## Finding the biaxial strain in the (0001) plane that gives ZrWS4 (P-6m2) a chosen mean nearest-neighbour distance

The aim is to find the biaxial strain in the (0001) plane that gives ZrWS4 (P-6m2) a mean nearest-neighbour distance of 2.499 Å, to within 0.002 Å. Runs with PBE+D3(BJ) in VASP settle the question. Runs are available only at the following settings: -1.5, 0, +1.5 and +3 %.

A first run at 0 % yields 2.485 Å. So far the result is too low. It is known that stretching a crystal usually moves its atoms apart, which points the search toward +3 %. That run gives 2.512 Å. The last two runs, joined by a straight line, give an estimate of about +1.6 %. The next run therefore goes to +1.5 %, the nearest available setting, giving 2.499 Å. That is within the tolerance, so the search ends here.